Task: among 14 crystals that contain selenium, find one with a mean nearest-neighbour distance of 2.43 Å, within 0.03 Å. I compute one candidate at a time, using PET-OMat-S+D3(BJ) in UPET. Known mean atomic mass for all candidates:

```json
[
  {"candidate": "In2Cu2TeSeS2", "structure": "P1", "mean atomic mass (u)": 78.4},
  {"candidate": "BeSe", "structure": "NiAs type", "mean atomic mass (u)": 44.0},
  {"candidate": "Cd4HgTe3Se2", "structure": "Imm2", "mean atomic mass (u)": 119.1},
  {"candidate": "AlAuSeS", "structure": "Pmm2", "mean atomic mass (u)": 83.7},
  {"candidate": "Zn2BeSeS2", "structure": "P3m1", "mean atomic mass (u)": 47.1},
  {"candidate": "In4Te2SeS", "structure": "Pm", "mean atomic mass (u)": 103.2},
  {"candidate": "ZnSe", "structure": "NiAs type", "mean atomic mass (u)": 72.2},
  {"candidate": "K2VAgSe4", "structure": "Fddd", "mean atomic mass (u)": 69.1},
  {"candidate": "CaSe", "structure": "CsCl type", "mean atomic mass (u)": 59.5},
  {"candidate": "Ga4SeS3", "structure": "P-6m2", "mean atomic mass (u)": 56.8},
  {"candidate": "Bi4AsTe3SeBr", "structure": "Cm", "mean atomic mass (u)": 145.3},
  {"candidate": "Mg4Te2SeS", "structure": "Pm", "mean atomic mass (u)": 57.9},
  {"candidate": "Zn2BeSe2S", "structure": "Imm2", "mean atomic mass (u)": 55.0},
  {"candidate": "Al3Ga5Te2Se3S3", "structure": "P3m1", "mean atomic mass (u)": 63.6}
]
```

I rely on a trend seen in earlier results for crystals that contain selenium: a higher mean atomic mass usually means a larger mean nearest-neighbour distance.

The first calculation, for Zn2BeSe2S, gives 2.29 Å. That is below the target. Next is ZnSe, with a higher mean atomic mass of 72.2 u. Result: 2.65 Å. A straight line through the last two results puts the target at a mean atomic mass of about 61.7 u. Of those left, Al3Ga5Te2Se3S3 comes nearest, at 63.6 u. It gives 2.46 Å. That matches 2.43 Å, so the search ends here.